The aim is to find, among 16 single layers, a crystal whose ionisation energy is 5.08 eV within 0.10 eV. We calculate one candidate after another, using PBE in ABINIT 10.8.3. The crystal structures had been relaxed with PBEsol before these calculations. The following table summarises what earlier calculations tell us about the band gap of each candidate.

| candidate | band gap (eV) |
|---|---|
| InTe | 1.3 |
| ZnSnBr6 | 2.1 |
| WTe2 | 1.2 |
| AlBAs2 | 1.4 |
| GeS | 1.3 |
| ZnSnI4Br2 | 1.2 |
| In2Te3 | 0.7 |
| WMoS4 | 1.8 |
| BiSbCl6 | 2.9 |
| KBiCl4 | 2.8 |
| BiSbBr6 | 2.6 |
| InS | 2.1 |
| AlP | 2.4 |
| WMoO4 | 1.2 |
| CaCdCl4 | 4.2 |
| AgBiCl4 | 1.7 |

Among single layers, a larger band gap has mostly gone together with a higher ionisation energy in earlier results. This helps us decide which candidate to try.

We start with AlP, which gives 5.35 eV. The value is too high. ZnSnBr6 has a smaller band gap, namely 2.1 eV, so it comes next, giving 7.05 eV. For ZnSnBr6 the result moved the wrong way, against the rule of thumb, which shows that the band gap does not settle everything. The search continues. To bring the result down, we choose In2Te3, whose band gap is smaller at 0.7 eV. The calculation gives 4.79 eV. The result is below the target, so we pick a crystal with a larger band gap. WTe2, at 1.2 eV, gives 4.69 eV. The result for WTe2 moved away from the target, against the rule of thumb, so the band gap is not all that counts. We carry on with the search. To bring the result up, we choose AgBiCl4, whose band gap is larger at 1.7 eV. The calculation gives 6.21 eV. To bring the result down, we choose InTe, whose band gap is smaller at 1.3 eV. The calculation gives 5.01 eV. InTe meets the target with 5.01 eV, after six runs.